To find a crystal with a band gap of 0.6 eV within 0.1 eV among 8 crystals that contain sulfur, candidates are calculated one after another with PBEsol+DMFT in w2dynamics. Structural relaxation preceded these calculations and used HSE06. DMFT describes the paramagnet at 600 K.

For all candidates, the mean atomic mass is available beforehand:

| candidate | structure | mean atomic mass (u) |
|---|---|---|
| SrMnSO6 | P312 | 30 |
| La2NiS4 | I4/mmm | 66 |
| MnS | wurtzite | 43 |
| MgMnCu4Si2S8 | Pm | 40 |
| La2TaNbS8 | C2 | 67 |
| LaNbS4 | C2/c | 60 |
| MnCu2SiS4 | Pmn2_1 | 42 |
| Mn5HgSe2S4 | P3m1 | 63 |

For crystals that contain sulfur, earlier results link a higher mean atomic mass with a smaller band gap in most cases, which indicates where to look next.

The search opens with SrMnSO6, at 2.5 eV.

A value that is too high calls for a higher mean atomic mass, so LaNbS4, whose mean atomic mass is 60 u, is calculated next, giving 0.7 eV.

This crystal meets the target of 0.6 eV, so the search ends after two runs.